Calculations at the PET-OMat-S level in UPET were used to locate the biaxial strain in the (001) plane at which SrTiO3 (cubic perovskite) attains a volume per atom of 12.789 Å³, to within 0.040 Å³. Runs can be carried out only at 0, +1.5, +3 and +4.5 %, with no intermediate settings.

The search starts at 0 % with a result of 12.259 Å³. So far the value is too low. It is known that stretching a crystal usually gives it more volume, and the search therefore continues with +1.5 %, for which we obtain 12.515 Å³. From a straight line through the last two points, the target should lie at roughly +3.1 %. The run at +3 %, the nearest setting available, yields 12.779 Å³. The result lies close enough to 12.789 Å³ to fall within the tolerance, and no further runs are needed.